InBN2 (P-4m2): density against biaxial strain in the (001) plane

Which biaxial strain in the (001) plane gives InBN2 (P-4m2) a density of 6.505 g/cm³, within 0.008 g/cm³? This is found by calculation, with PBEsol in Quantum ESPRESSO 7.5. The choice is restricted to -1, -0.5, 0, +0.5 and +1 %.

At 0 %, the first calculation gives 6.459 g/cm³. −1 % is tried next because the value so far is too low and stretching a crystal usually lowers its density. The result is 6.544 g/cm³. A straight line through the two latest points meets the target at roughly −0.54 %. Next is −0.5 %, the nearest available, giving 6.501 g/cm³. The result is within the tolerance. The search is complete after three runs.